Which pressure yields the wanted band gap in SnH20Se2C8Cl4 (P2_1/c)

The goal is the pressure at which SnH20Se2C8Cl4 (P2_1/c) has a band gap of 5.351 eV, to within 0.010 eV. Each run uses DD-RSH-CAM in VASP. Before these calculations, each structure was relaxed with r2SCAN+D3(BJ). The choice of setting is limited to 0, 0.5, 1 and 2 GPa.

A first calculation at 0 GPa gives 5.457 eV. The value from the first run is too high. That run used an extreme setting, so every remaining setting lies on one side. We try 1 GPa next and get 5.329 eV.

Since the target falls between the values at 0 GPa and 1 GPa, 0.5 GPa comes next. This gives 5.390 eV. Result of the search: no setting fits. 5.351 eV sits between the values for the neighbours 0.5 GPa and 1 GPa, and both are too far off. The nearer is 1 GPa, at 5.329 eV. Joining the two results by a straight line gives about 0.82 GPa.